Aim: to find which of 11 crystals that contain aluminium has an effective electron mass of 0.38 mₑ, within 0.01 mₑ. The effective electron mass is calculated with LDA in CP2K, one candidate at a time.

The band gap of each candidate is known from earlier calculations and is listed below.

| candidate | band gap (eV) |
|---|---|
| Al3Ga2In3As8 (Pm) | 0.56 |
| Al2TlP3 (I-4m2) | 1.12 |
| AlGa2InSb4 (Pm) | 0.30 |
| Al6AsP5 (C222) | 1.37 |
| GaAlSb2 (Cm) | 0.44 |
| Sc2AlInN4 (P-4m2) | 1.82 |
| AlGaIn2S6 (R3) | 0.86 |
| Al2GaBN4 (Pm) | 3.98 |
| Al4SbAsP2 (Pmm2) | 0.53 |
| AlGa2N3 (I-4m2) | 2.58 |
| Al3P2N (I-4m2) | 0.85 |

Earlier work on crystals that contain aluminium shows that a larger band gap is mostly found together with a larger effective electron mass, and this is used to direct the search.

The first candidate is Al2TlP3, and its effective electron mass comes out at 0.13 mₑ.

Too low. Moving to a larger band gap, the search takes Al2GaBN4, whose band gap is 3.98 eV, and obtains 0.38 mₑ.

This crystal is therefore the one sought, and no further candidates are examined.